This section traces a search for the strain along [001] under uniaxial stress at which the uniaxial stress of GaP (zinc blende) equals -0.670 GPa, within 0.100 GPa, based on MACE-MPA-0 calculations performed in MACE 0.3.16. No settings other than -1.6, -0.8, +0.8 and +1.6 % were considered in the runs.

Starting at -1.6 %, the result is -1.211 GPa.
The current value is too low, and the physics offers a clear guide here: more stretching needs more tensile stress. Following this, the search turns to +0.8 %, where the value is 0.672 GPa.
The last two runs, joined by a straight line, point to roughly -0.91 %. At -0.8 %, the closest setting available, the value is -0.622 GPa.
With the result now inside the tolerance, the search ends. It required three runs in all.

The table below lists every run described above, in the order in which it was carried out.

```
strain (%)  uniaxial stress (GPa)
-1.6                       -1.211
0.8                         0.672
-0.8                       -0.622
```